## CuSbS2 (Pnma): setting the mean nearest-neighbour distance by adjusting the thickness of a film with (010) faces

You wanted to know what thickness of a film with (010) faces brings the mean nearest-neighbour distance of CuSbS2 (Pnma) to 2.3052 Å, give or take 0.0020 Å. I ran PBE calculations in VASP 6.6.1 to find out. We can run at 3.8, 5.7, 7.7 and 9.6 Å, but not at anything in between or beyond those.

At 5.7 Å, the starting point, the result was 2.2987 Å. Too low, then, though from one point there's no telling which way to go. I therefore did a second run at 3.8 Å, which came out at 2.2760 Å.

The value moved away from the target, so I went back the other way to 7.7 Å and got 2.3054 Å. That falls within the tolerance, so no further runs were needed.